### Which share of Y replaced by Sc gives the target volume per atom for Y2Si3N4O3 (P-42_1m)

I searched for the share of Y replaced by Sc that gave Y2Si3N4O3 (P-42_1m) a volume per atom of 11.991 Å³ within 0.030 Å³, calculating each setting with MACE-MPA-0 in MACE. The set of settings open to calculation was 0, 25, 50, 75 and 100 %, and nothing else.

The first run, at 75 %, gave 11.551 Å³.

The result fell short of the target, and I did not yet know which way to go, so I ran 100 % next to find out. It gave 11.402 Å³.

From a linear estimate based on the last two runs, the target lay at about 1 %. I used 0 %, the nearest setting available, and got 11.994 Å³.

That was within the tolerance of the target, so the search stopped there.

Below is the full list of runs, in the same order as they were made.

```
share replaced (%)  volume per atom (Å³)
75                                11.551
100                               11.402
0                                 11.994
```